Na2NiH4Se2O10 (P-1): which biaxial strain in the (100) plane gives a mean nearest-neighbour distance of 1.560 Å, to within 0.001 Å? Calculations with PBE in VASP 6.6.1 should answer this. Only -2, -1, 0, +1 and +2 % can be run, and nothing else is available.

At 0 % the result is 1.556 Å. The result is too low, and stretching a crystal usually moves its atoms apart. Moved to +1 % accordingly, which gives 1.558 Å.

The last two runs, joined by a straight line, meet the target at roughly +2.0 %. Using +2 %, the nearest available, gives 1.560 Å. Inside the tolerance, so search finished. Total: three runs.